**Identifying a crystal with the required minimum direct gap among crystals of three elements**

This section describes a search among 13 crystals of three elements for one whose minimum direct gap equals 4.573 eV, within 0.200 eV. Each candidate is calculated individually with revPBE in Quantum ESPRESSO. The geometries were taken from an earlier relaxation carried out with PBEsol.

The table below gives the known mean atomic mass of every candidate.

| candidate | structure | mean atomic mass (u) |
|---|---|---|
| GaInN2 | P3m1 | 53 |
| Mg3ZnO4 | Cmmm | 25 |
| AlIn2N3 | Imm2 | 50 |
| HfTi3O8 | Cmmm | 38 |
| Si3GeO8 | C2 | 24 |
| MgNb2O6 | Pbcn | 34 |
| Sc5GaN6 | P-6m2 | 32 |
| SnSeS | Cm | 77 |
| TiSnO3 | Amm2 | 43 |
| Na2SiO3 | Cmc2_1 | 20 |
| GaAlP2 | P3m1 | 40 |
| TiSiO4 | P6_3mc | 23 |
| HfSnO4 | Pnc2 | 60 |

Earlier results for crystals of three elements show that those with a higher mean atomic mass mostly have a smaller minimum direct gap. This relation is used to guide the choice of candidates.

Starting with TiSnO3, the result obtained is 1.911 eV.

Since the result falls short of the target, the next candidate should have a lower mean atomic mass. Na2SiO3, at 20 u, is selected and yields 4.549 eV.

This crystal is therefore the one sought, and the search ends after two runs.